Using PET-OMat-S in UPET, I calculated the transverse speed of sound for one candidate at a time, to find which of 9 crystals of four elements reaches 1.68 km/s within 0.10 km/s. The table below lists the mean atomic mass of each candidate, which was known beforehand:

```
candidate    structure  mean atomic mass (u)
YAl10InN12         P-1                 26.73
AlIn5As4P2        Pmm2                 80.23
NaFeP2S7            C2                 33.20
Al3GaSb3P          R3m                 68.37
ZrTaCo4Si4        Cmmm                 62.02
TiVW2N2           C222                 82.42
ZnCd3Te2Se2       P3m1                101.97
TiNb2CN2          Amm2                 45.62
MgCd2Se2S         P3m1                 73.19
```

To choose the next candidate, I relied on earlier results for crystals of four elements: those with a higher mean atomic mass mostly show a lower transverse speed of sound.

1. The first candidate was YAl10InN12, for which the transverse speed of sound came out as 5.69 km/s.
2. As the value was too high, I moved to ZnCd3Te2Se2, whose mean atomic mass of 101.97 u is higher. It gave 1.72 km/s.

That result identifies the crystal I was looking for, and no further candidates were examined.